Selection of a candidate from point defects in crystals that contain silicon on the basis of substitution energy

The aim of this search is to identify, among 12 point defects in crystals that contain silicon, one whose substitution energy equals 2.11 eV to within 0.20 eV. Each candidate was calculated individually with VASP at the PBEsol level. The following table lists, for each candidate, the change in volume per atom established in earlier calculations.

```
candidate  crystal structure                      defect  change in volume (%)
SrSiO3      cubic perovskite  Ga-doped, cell of 40 atoms                 2.674
HfSiO4                  Cmmm  Ag-doped, cell of 24 atoms                 4.585
MoSi3C4                 P3m1   B-doped, cell of 32 atoms                 1.278
SiO2                  P6_322  Ge-doped, cell of 36 atoms                 0.472
V6GaSi                  Pm-3  Ge-doped, cell of 32 atoms                -0.137
Si                   diamond   P-doped, cell of 54 atoms                -0.501
TaW3Si8                 Cmmm  Al-doped, cell of 36 atoms                 0.475
SiBi12O20                I23   N-doped, cell of 33 atoms                 0.733
Sc2AlSi2              P4/mbm  Tl-doped, cell of 30 atoms                 1.457
TiPd2WSi4             P4/mmm  Cu-doped, cell of 32 atoms                -0.375
ZrCo2Si2              I4/mmm  Hf-doped, cell of 25 atoms                -0.299
Zr3TiSi4                  Pm  In-doped, cell of 32 atoms                 1.923
```

Previous results for point defects in crystals that contain silicon show a general tendency for the substitution energy to be higher when the change in volume per atom is larger, and candidates were chosen with this in mind.

For Ge-doped V6GaSi, taken first, the result is -0.75 eV. As the result falls short of the target, we turned to Tl-doped Sc2AlSi2, whose change in volume per atom is larger (1.457 %). The calculated value is 1.27 eV. A straight line through the last two results puts the target at a change in volume per atom of about 2.120 %. Of the remaining candidates, In-doped Zr3TiSi4 comes closest (1.923 %), and it gives 1.98 eV. This crystal meets the requirement, and no further candidates were examined.